### Crystals of space group P-4m2 with a chosen basal-plane lattice thermal conductivity at 300 K

Which of these 11 crystals of space group P-4m2 has a basal-plane lattice thermal conductivity at 300 K of 44.69 W/(m K), within 3.00 W/(m K)? The basal-plane lattice thermal conductivity at 300 K is calculated with PET-OMat-S in UPET, one candidate at a time. Each candidate's mean atomic mass is already available, as listed here.

| candidate | mean atomic mass (u) |
|---|---|
| Ga3InP4 | 56 |
| YGaN2 | 47 |
| ScAlN2 | 25 |
| ScGaN2 | 36 |
| GaBP2 | 36 |
| Al3GaAs2P2 | 45 |
| Ga3AsP2 | 58 |
| ScInN2 | 47 |
| ZnHgS2 | 83 |
| InAlSb2 | 96 |
| In3AsP2 | 80 |

The choice here is guided by earlier results for crystals of space group P-4m2, where a higher mean atomic mass has mostly come with a lower basal-plane lattice thermal conductivity at 300 K.

First up is ScInN2, with a result of 64.44 W/(m K). Since the result is above the target, a crystal with a higher mean atomic mass comes next. Ga3AsP2, at 58 u, gives 31.94 W/(m K). A linear estimate from the last two results points to a mean atomic mass of about 54 u. Ga3InP4, at 56 u, is the nearest of those left, and its result is 46.58 W/(m K). This crystal is within the tolerance, and the search is complete.